## Matching the volume per atom of AlGa2P3 (I-4m2) to a target by changing the biaxial strain in the (001) plane

We search for the biaxial strain in the (001) plane that brings the volume per atom of AlGa2P3 (I-4m2) to 19.965 Å³ ± 0.030 Å³. All runs use PET-MAD-S 1.6 in UPET 0.3.1. The available settings are -2.4, -1.6, -0.8 and 0 %. No other settings can be run.

The search begins at 0 %, which gives 20.333 Å³. So far the value is too high. We know that stretching a crystal usually gives it more volume. The search therefore moves to -1.6 % and obtains 19.978 Å³. The target is met within the tolerance, and the search is complete.